Using PBEsol in GPAW, we searched for the pressure at which TiWO5 (I4mm) has a minimum direct gap of 0.74 eV, within 0.02 eV. The crystal structures had been relaxed beforehand with PBE. Only 0, 5, 10 and 20 GPa are available as settings for the runs.

The first run, at 20 GPa, gives 1.01 eV. The first run, at one end of the range of settings, gave a value above the target. All remaining settings lay on one side of it. We therefore ran 10 GPa next, which gave 0.83 eV. A straight line through the last two runs points to about 5.0 GPa. The run at 5 GPa, the nearest setting, gives 0.74 eV. The target was 0.74 eV, and this result is within the tolerance. The search ended after three runs.